Which of 9 crystals that contain aluminium had a Fermi velocity of 9.67 ×10⁵ m/s, to within 0.30 ×10⁵ m/s, was determined by calculating one candidate at a time with optB86b-vdW in VASP 6.6.1. Before these calculations, all structures had been relaxed using PBEsol. The table below gave the known mean atomic mass of each candidate.

| candidate | mean atomic mass (u) |
|---|---|
| TiAlRu2 (P4/mmm) | 69.2 |
| MnAl2Fe (P4/mmm) | 41.2 |
| AlW (Cmcm) | 105.4 |
| AlNi (CsCl type) | 42.8 |
| Al2Pt (antifluorite) | 83.0 |
| CrAlCo2 (Heusler) | 49.2 |
| Al2CuAg (Pmmm) | 56.3 |
| AlCoCu (half-Heusler) | 49.8 |
| TiAl (C2/m) | 37.4 |

Since earlier results for crystals that contain aluminium had mostly paired a higher mean atomic mass with a higher Fermi velocity, this relation was used to pick the next candidate. The search started with MnAl2Fe, for which the result was 2.69 ×10⁵ m/s. A result that low called for a higher mean atomic mass. The next candidate, Al2Pt, with a mean atomic mass of 83.0 u, gave 9.87 ×10⁵ m/s. The result matched the target of 9.67 ×10⁵ m/s within the tolerance, so this crystal was the one sought.